# Selecting from crystals of space group Im-3m by elastic constant C12

Among 10 crystals of space group Im-3m, which one has an elastic constant C12 of 161.35 GPa (within 7.00 GPa)? We compute candidates singly with PBEsol in the unnamed plane-wave code.

For each candidate, the table gives the formation energy known from earlier calculations.

\begin{tabular}{lr}
\hline
candidate & formation energy (eV/atom) \\
\hline
K4Br3Cl & -1.834 \\
K3W4O12 & -2.245 \\
MnFe4Co3 & 0.028 \\
V3W5 & -0.091 \\
InNi4Ge3 & -0.084 \\
GaNi4Ge3 & -0.194 \\
V7Pt & -0.227 \\
Ti3Mo5 & -0.093 \\
K4I3Cl & -1.643 \\
MnNi4Ge3 & -0.172 \\
\hline
\end{tabular}

For crystals of space group Im-3m, earlier results link a higher formation energy mostly to a higher elastic constant C12. We pick candidates with this in mind. We start with V3W5, which gives 191.32 GPa. We need a lower formation energy and take V7Pt, with -0.227 eV/atom. It returns 149.62 GPa. That is too low, so we take a crystal with a higher formation energy: Ti3Mo5, with -0.093 eV/atom. It gives 167.75 GPa. This meets the target 161.35 GPa, so this crystal is the one we look for. The search ends after three runs.